One of 14 films with (11-20) faces that contain copper is wanted with a work function of 4.674 eV, within 0.070 eV. Candidates are calculated one at a time with PBEsol, using GPAW. Earlier calculations already provide the mean nearest-neighbour distance of each candidate, listed in the table below.

```
candidate        crystal structure                    film  mean nearest-neighbour distance (Å)
Cu2Ag(11-20)                 P-3m1                   6.7 Å                               2.4942
Al2InCu3(11-20)                  –  8 Å, In at the surface                               2.5061
Al2Cu(11-20)             CdI2 type                   5.7 Å                               2.4669
ZnCuS2(11-20)                 P3m1                   7.3 Å                               2.2147
TiAl3Cu(11-20)                P3m1                   4.2 Å                               2.5571
Al3NiCu(11-20)                P3m1                   8.1 Å                               2.4058
AlNiCu(11-20)                 P3m1                   5.3 Å                               2.3741
CrCuSe2(11-20)                 R3m                   7.4 Å                               2.3678
ZnCuSe2(11-20)                 R3m                   3.9 Å                               2.3064
TiCu(11-20)                WC type                   6.6 Å                               2.5352
GaCu2Bi(11-20)               P-6m2                   8.1 Å                               2.5443
CoCu2(11-20)             CdI2 type                   5.0 Å                               2.3785
NiCu(11-20)                   R-3m                   5.0 Å                               2.3965
CoCu(11-20)                   R-3m                   8.6 Å                               2.3895
```

For films with (11-20) faces that contain copper, previous calculations show that those with a larger mean nearest-neighbour distance usually have a smaller work function, and the search makes use of this trend. To start with, TiAl3Cu(11-20) is calculated and gives 4.182 eV. That is too low, so the next candidate should have a smaller mean nearest-neighbour distance: Al2Cu(11-20), with 2.4669 Å. It gives 4.456 eV. Drawing a straight line through the two latest results suggests a mean nearest-neighbour distance of roughly 2.3951 Å. The nearest remaining candidate is NiCu(11-20), at 2.3965 Å, which yields 4.653 eV. That is within the tolerance, so this crystal is the one the search was looking for, found after three runs.